Among 10 crystals of four elements, the aim is to find one whose Debye temperature equals 384.73 K to within 10.00 K. Candidates are calculated one after another with PBE in the unnamed plane-wave code.

The mean nearest-neighbour distance of the candidates, as obtained in earlier calculations, is summarised in the following table.

| candidate | mean nearest-neighbour distance (Å) |
|---|---|
| GaIn3As2P2 (R3m) | 2.534 |
| Ga2In2AsP3 (Cmm2) | 2.466 |
| Cd2AgCCl (Imma) | 2.460 |
| Zr4TeS3O4 (R3) | 2.283 |
| KHf2TiO6 (Fm-3m) | 2.225 |
| SiGe2SnO8 (Pm) | 1.882 |
| Mg2ZrTiS6 (R3) | 2.477 |
| Sr3LiSbO6 (R-3c) | 2.172 |
| Y2SiGeO7 (Cm) | 1.795 |
| AlGa2InSb4 (Cm) | 2.709 |

Within crystals of four elements, earlier results link a larger mean nearest-neighbour distance to a smaller value of Debye temperature in most cases. The candidates are chosen accordingly. First, AlGa2InSb4 is calculated, giving a Debye temperature of 234.40 K. The result lies below the target. The search therefore moves to Ga2In2AsP3, whose mean nearest-neighbour distance is smaller at 2.466 Å, and obtains 324.18 K. A straight line through the last two results places the target at a mean nearest-neighbour distance of about 2.302 Å. Of the remaining candidates, Zr4TeS3O4 comes closest with 2.283 Å, and it gives 379.00 K. The result for Zr4TeS3O4, 379.00 K, lies within the tolerance, which ends the search after three runs.